## Screening crystals of space group Cmcm for a target density

Which of 9 crystals of space group Cmcm has a density of 3.164 g/cm³ within 0.200 g/cm³? Density is calculated one candidate at a time with PBE in the unnamed plane-wave code. The candidates with their known mean atomic mass:

| candidate | mean atomic mass (u) |
|---|---|
| Al6W | 49 |
| P | 31 |
| AlB2N3 | 15 |
| YSi | 58 |
| Cr | 52 |
| Sn2PbS3 | 90 |
| HfSi3O2 | 49 |
| Si2C | 23 |
| Pb3Te2Se | 159 |

For crystals of space group Cmcm, earlier results link a higher mean atomic mass mostly to a higher density. The choice of candidates follows this.

Sn2PbS3 first. Its density comes out as 5.770 g/cm³. Above the target, so a lower mean atomic mass is tried next. P, at 31 u, gives 3.153 g/cm³. Match found after two runs: this crystal meets 3.164 g/cm³ within tolerance.